### Finding the biaxial strain in the (001) plane at which AlN (zinc blende) reaches a target strain normal to the plane

Calculations with PBE in the unnamed plane-wave code are used to find the biaxial strain in the (001) plane at which the strain normal to the plane of AlN (zinc blende) equals -0.89 % to within 0.20 %. Within this work, runs are possible at -1.6, -0.8, +0.8 and +1.6 % and at no other settings.

First, -1.6 % is tried, giving 1.62 %. It is known that a crystal that is stretched in a plane usually gets thinner across it. With the present value too high, the next run therefore uses +0.8 %, which yields -0.86 %. This is within the tolerance, so the search ends here.